**Searching among crystals of space group P-3m1 for a target maximum zone-centre phonon frequency without LO shift**

We search 14 crystals of space group P-3m1 for one whose maximum zone-centre phonon frequency without LO shift equals 632 cm⁻¹ within 20 cm⁻¹. Each candidate requires a calculation with SevenNet-l3i5, carried out in SevenNet. Values of the volume per atom from earlier calculations are available for all candidates and are listed below.

```json
[
  {"candidate": "Hf2VC3", "volume per atom (Å³)": 11.4},
  {"candidate": "CdSn2S3", "volume per atom (Å³)": 23.6},
  {"candidate": "AlGaIn2O4", "volume per atom (Å³)": 12.8},
  {"candidate": "Nb2SnPb3O9", "volume per atom (Å³)": 16.0},
  {"candidate": "Sc2O3", "volume per atom (Å³)": 11.3},
  {"candidate": "SrCd2P2", "volume per atom (Å³)": 24.4},
  {"candidate": "MgCu2SiO4", "volume per atom (Å³)": 10.9},
  {"candidate": "TiAl", "volume per atom (Å³)": 16.7},
  {"candidate": "Ti3Cr3Al2C4", "volume per atom (Å³)": 11.6},
  {"candidate": "Fe2Si", "volume per atom (Å³)": 10.8},
  {"candidate": "Cr3NiPb4", "volume per atom (Å³)": 23.1},
  {"candidate": "Sc2GaInS6", "volume per atom (Å³)": 22.9},
  {"candidate": "Rb2ZnCuCl6", "volume per atom (Å³)": 26.4},
  {"candidate": "Cr3NiBi4", "volume per atom (Å³)": 23.0}
]
```

Since earlier results for crystals of space group P-3m1 show that a larger volume per atom mostly comes with a lower maximum zone-centre phonon frequency without LO shift, the candidates are chosen with this in mind.

The calculation for CdSn2S3, the first candidate, yields 246 cm⁻¹. Too low. We move to a smaller volume per atom and take AlGaIn2O4, whose volume per atom is 12.8 Å³. The result is 641 cm⁻¹. The search ends with AlGaIn2O4: its value of 641 cm⁻¹ meets the target, after two runs in total.